### Finding the share of N replaced by As that gives InN (zinc blende) the mean nearest-neighbour distance we want

Our goal here is a mean nearest-neighbour distance of 2.167 Å for InN (zinc blende), within 0.020 Å. We vary the share of N replaced by As and calculate each setting with PBEsol in VASP. We can only run calculations at 0, 25, 50, 75 and 100 %, so those are the settings we have to work with.

Running first at 50 %, we get 2.324 Å. We need a lower value but can't tell the direction from one run, so we check 25 %. It gives 2.251 Å.

We move in the right direction, just not far enough. Next comes 0 %, and it gives 2.160 Å. Close enough: the result sits within the tolerance, so the search ends here.

Below, the runs appear in the order we made them, each one as described above.

```
share replaced (%)  mean nearest-neighbour distance (Å)
50                                                2.324
25                                                2.251
0                                                 2.160
```